This search covers 11 crystals that contain tin. The target is an onset of strong absorption of 3.9 eV, within 0.2 eV. HSE06 calculations in VASP are run for one candidate at a time.

The minimum direct gap of each candidate is known from earlier calculations. The values are listed below.

| candidate | minimum direct gap (eV) |
|---|---|
| GeSnO4 (I-4) | 4.954 |
| SrSnO3 (Imma) | 3.551 |
| ZrGe2SnO6 (P4/mmm) | 2.847 |
| ZrSnPb2O6 (P4/mmm) | 3.586 |
| SrSnO3 (I4/mcm) | 3.522 |
| Si5SnN8 (Pm) | 4.832 |
| Mg4ZnSnO6 (P-3m1) | 1.458 |
| MgSn2SeS2 (I4/mmm) | 1.118 |
| ZnSnP2 (I-42d) | 1.713 |
| Ba3SnO4 (Amm2) | 3.233 |
| Sr2ZrSnO6 (P4/mmm) | 4.816 |

Within crystals that contain tin, the minimum direct gaps and onsets of strong absorption from earlier results mostly rise together. A larger minimum direct gap thus points to a higher onset of strong absorption. This guides which candidate is tried next.

1. First, SrSnO3 (Imma) is calculated. The result is 4.9 eV.
2. This is too high. A crystal with a smaller minimum direct gap is next: ZrGe2SnO6, with 2.847 eV. It gives 3.8 eV.

This matches the target of 3.9 eV within the tolerance. It is the crystal that was sought.